# Searching crystals of space group P4/mmm for a target mean nearest-neighbour distance

Among 9 crystals of space group P4/mmm, one with a mean nearest-neighbour distance of 2.0716 Å (tolerance 0.0300 Å) is sought. Each candidate is calculated in turn with PBEsol in GPAW.

Candidates with their known mean atomic mass:

| candidate | mean atomic mass (u) |
|---|---|
| GaInSe2 | 86 |
| MnW | 119 |
| HfRuSe4 | 99 |
| GaAlAs2 | 62 |
| In2Pt8Te | 174 |
| MnPt | 125 |
| VO2F | 25 |
| ZnCuO2 | 40 |
| TaMoN2 | 76 |

Guide: for crystals of space group P4/mmm, earlier results show a larger mean nearest-neighbour distance mostly where the mean atomic mass is higher. VO2F comes first and yields 1.8347 Å. Below the target, so a higher mean atomic mass is needed: GaAlAs2, at 62 u, gives 2.6413 Å. A linear estimate places the target near a mean atomic mass of 36 u. Of the remaining candidates, ZnCuO2 (40 u) is closest and yields 2.1102 Å. Result: none found. The results so far and the search rule place the wanted mean atomic mass between 25 u and 40 u, but no untried candidate lies in that range. Closest: ZnCuO2, with 2.1102 Å.